This exercise finds the pressure giving TaSiSnC (Pmm2) a lattice parameter c of 7.2772 Å, within 0.0030 Å. All runs are r2SCAN calculations in VASP 6.6.1. Only the settings 0, 2.5, 5, 7.5 and 10 GPa are available for runs.

The search begins at 0 GPa, with a result of 7.3004 Å. So far the result is too high. We know that pressure usually shortens the lattice parameters. This points to 5 GPa as the next setting, which gives 7.2645 Å. The linear estimate from the last two runs is about 3.2 GPa. We use the closest setting, 2.5 GPa, and get 7.2787 Å. The deviation from the target of 7.2772 Å is within the tolerance, so no further runs are needed.